The basal-plane lattice thermal conductivity at 300 K of 9 crystals that contain gallium is computed candidate by candidate at the PBEsol level in the unnamed plane-wave code until a value of 14.0 W/(m K) within 0.6 W/(m K) is obtained. The following table lists the candidates together with their transverse speed of sound, taken from earlier calculations.

```
candidate    structure  transverse speed of sound (km/s)
AlGa2In2Sb5        R3m                             2.131
Ga5In3Sb8        I-4m2                             2.071
AlGa4P5          I-4m2                             3.683
AlGa2In2Sb5      I-4m2                             2.175
Ga4SbAsP2        I-42m                             2.970
AlGa4Sb5         I-4m2                             2.415
AlGaIn4As6        P3m1                             2.337
AlGaIn2Sb4         R3m                             2.105
Ga5Sb3P2           R3m                             2.661
```

Among crystals that contain gallium, a higher basal-plane lattice thermal conductivity at 300 K has mostly been found together with a higher transverse speed of sound in earlier work. The selection is guided accordingly.

1. For AlGa2In2Sb5 (I-4m2), chosen as the starting candidate, the basal-plane lattice thermal conductivity at 300 K is found to be 12.4 W/(m K).
2. As the result is too low, AlGaIn4As6 is calculated next, its transverse speed of sound of 2.337 km/s being higher. It yields 13.8 W/(m K).

The target of 14.0 W/(m K) is thus met by this crystal, and no further candidates were examined.